Which of 10 crystals that contain iodine has a density of 2.87 g/cm³, within 0.10 g/cm³? We calculate the density for one candidate at a time with r2SCAN+rVV10 in VASP.

For guidance we use the mean atomic mass, which is known for all candidates:

```
candidate	structure	mean atomic mass (u)
Ag2PbSbI	P3m1	134.32
BiTeI	P3m1	154.49
Ag2PbAsI	P3m1	124.95
Al2IN	P-6m2	48.72
Mg3ICl5	P31m	41.90
ZrTiI2N2	Pmm2	70.15
AuI	P4_2/ncm	161.94
La2GeI2	R-3m	120.85
Cr2SeI2O	Pmm2	75.46
GeBi2As2I2	R-3m	127.75
```

Earlier results for crystals that contain iodine suggest a rule. Those with a higher mean atomic mass mostly show a higher density, and this steers the choice. We start with ZrTiI2N2 and obtain a density of 5.15 g/cm³. This is too high, so the next candidate has a lower mean atomic mass: Mg3ICl5, with 41.90 u. It gives 2.80 g/cm³. The search ends with this crystal, which meets the target after two runs.